Matching a wanted elastic constant C33 across crystals of space group P4/mmm

Which of 11 crystals of space group P4/mmm has an elastic constant C33 of 278 GPa, within 10 GPa? The elastic constant C33 is calculated with PET-OMat-S in UPET, one candidate at a time.

Previous calculations supply the mean nearest-neighbour distance for all candidates. They are collected in the following table.

| candidate | mean nearest-neighbour distance (Å) |
|---|---|
| AlCo6Mo | 2.517 |
| Mn3NiAs | 2.391 |
| Mn2CdNi | 2.617 |
| CoNi | 2.458 |
| NbAlCo2 | 2.525 |
| Al4CuIr | 2.556 |
| Ta2VMoSi8 | 2.602 |
| VRuN2 | 2.086 |
| MnFe2Ni2 | 2.505 |
| MnFe2Pt3 | 2.694 |
| Na4SrSe2I2 | 2.960 |

Guide for the search: in earlier results for crystals of space group P4/mmm, a larger mean nearest-neighbour distance mostly came with a lower elastic constant C33.

Starting with AlCo6Mo, the elastic constant C33 comes out as 250 GPa. This is too low, so the next candidate has a smaller mean nearest-neighbour distance: CoNi, at 2.458 Å. It gives 277 GPa. After two runs, CoNi gives 277 GPa and meets the target.